### Finding the biaxial strain in the (110) plane that gives Na2S (antifluorite) a chosen density

The aim of this experiment is to find the biaxial strain in the (110) plane at which Na2S (antifluorite) has a density of 1.77 g/cm³, with a tolerance of 0.01 g/cm³. The runs use PW91 in VASP. We can perform runs at -3, -1.5, 0, +1.5 and +3 %, but at no other settings.

A first calculation at 0 % returns 1.84 g/cm³. Because stretching a crystal usually lowers its density, a result that is too high tells us which side to search next. The protocol takes +1.5 % and obtains 1.80 g/cm³.

A linear estimate from the last two points puts the target near +2.6 %, so the run is made at +3 %, the closest setting available, and gives 1.76 g/cm³. The deviation from the target is now within the tolerance. The search therefore ends after three runs.